## Searching films that contain nitrogen for a chosen band gap

This search goes through 10 films that contain nitrogen to find a band gap of 1.40 eV, within 0.06 eV. One candidate is calculated at a time, using PBE in VASP. The mean nearest-neighbour distance of each candidate is known from earlier calculations:

| candidate | crystal structure | film | mean nearest-neighbour distance (Å) |
|---|---|---|---|
| AlBPN(11-20) | P3m1 | 4.8 Å | 1.6887 |
| Zr2HfN3(010) | Pmmn | 4.6 Å | 2.2336 |
| Al2GaB3P3N3(10-10) | P31m | 4.8 Å | 1.6917 |
| TaNbN2(010) | – | 12 Å, N at the surface | 2.0266 |
| Hf3CN2(001) | I4/mmm | 13.8 Å | 2.2417 |
| Al5GaN6(10-10) | P31m | 14.1 Å | 1.8740 |
| Ti2SiN(110) | – | 7 Å, N at the surface | 2.1666 |
| Sc3AlInN5(010) | Imm2 | 4.5 Å | 2.1373 |
| ZrHfCN(110) | P4/mmm | 9.2 Å | 2.2200 |
| GaInN2(11-20) | R3m | 5.1 Å | 1.9523 |

In films that contain nitrogen, as earlier results show, the band gap mostly falls as the mean nearest-neighbour distance rises: a larger mean nearest-neighbour distance goes with a smaller band gap. This guides the search.

First comes Zr2HfN3(010), with a band gap of 0.00 eV. That is too low, so the next candidate has a smaller mean nearest-neighbour distance: GaInN2(11-20), with 1.9523 Å. It gives 0.55 eV. The result is below the target. A crystal with a smaller mean nearest-neighbour distance is next, AlBPN(11-20) at 1.6887 Å, and it gives 1.44 eV. This crystal is the one that was looked for, and the search ends after three runs.